### Finding the biaxial strain in the (10-10) plane at which SiC (wurtzite) reaches a target density

The question addressed here is which biaxial strain in the (10-10) plane brings the density of SiC (wurtzite) to 3.169 g/cm³, to within 0.006 g/cm³, and it is answered by a series of PET-OMAD-S calculations with UPET. Runs are available at -0.8, 0, +0.8 and +1.6 % and at no other setting.

The search opens with a run at +1.6 %, which gives 3.130 g/cm³. As the current result is too low and stretching a crystal usually lowers its density, the search continues on the side this indicates, with +0.8 %. That run gives 3.172 g/cm³. This lies within the tolerance around the target of 3.169 g/cm³, so the search ends here after two runs. Interpolation between the results places the exact value of 3.169 g/cm³ at about +0.857 %.